We search 14 films with (010) faces that contain oxygen for one with an electron affinity of 4.813 eV, within 0.200 eV. Each candidate is calculated separately with HSE06 in VASP. Before the calculations, the structures were relaxed with PBEsol. Earlier calculations give the band gap of each candidate. They are listed below.

| candidate | crystal structure | film | band gap (eV) |
|---|---|---|---|
| CdPdO3(010) | Cc | 21.3 Å | 0.2 |
| HfO2(010) | P2_1/c | 7.8 Å | 3.0 |
| GeSnO4(010) | P2_1/c | 9.3 Å | 3.4 |
| V2SeO4(010) | – | 12 Å, Se at the surface | 1.6 |
| Cd2SnO4(010) | – | 10 Å, Cd at the surface | 2.1 |
| AgBiO2(010) | C2/m | 3.5 Å | 3.1 |
| TiSiN2O(010) | Cc | 8.7 Å | 3.0 |
| SnSiO4(010) | Cmmm | 9.7 Å | 2.9 |
| Mg5ZnO6(010) | Cmmm | 6.3 Å | 3.8 |
| NaHO(010) | P2_1/m | 10.1 Å | 4.0 |
| ZrHfO4(010) | P2_1/m | 5.4 Å | 4.6 |
| TaVO5(010) | P2_1/m | 9.3 Å | 2.5 |
| La2ScInO6(010) | P2_1/c | 8.5 Å | 4.1 |
| Mg3ZnO4(010) | C2/m | 7.5 Å | 2.8 |

Earlier results show a trend for films with (010) faces that contain oxygen. A larger band gap usually comes with a smaller electron affinity. We choose candidates with this in mind.

We start with AgBiO2(010), which gives 2.547 eV.

This is too low, so we pick a crystal with a smaller band gap: Cd2SnO4(010), at 2.1 eV. It gives 4.829 eV.

This crystal is the one we were looking for.